Ta5Si3 (I4/mcm): determination of the biaxial strain in the (110) plane that yields a target strain normal to the plane

This section describes a search for the biaxial strain in the (110) plane that brings the strain normal to the plane of Ta5Si3 (I4/mcm) to 0.74 %, with a tolerance of 0.07 %. All runs use r2SCAN in VASP 6.6.1. Runs are possible at the following settings only: -1, -0.5, +0.5 and +1 %.

A first calculation at +1 % yields −0.68 %.

The next setting is −0.5 %, since the value so far is too low and a crystal that is stretched in a plane usually gets thinner across it. The run with −0.5 % returns 0.35 %.

From a linear estimate based on the last two results, the target is expected near −1.07 %. The closest setting that can be used is −1 %, where 0.70 % is obtained.

This is within the tolerance around the target of 0.74 %, and the search is ended after three runs.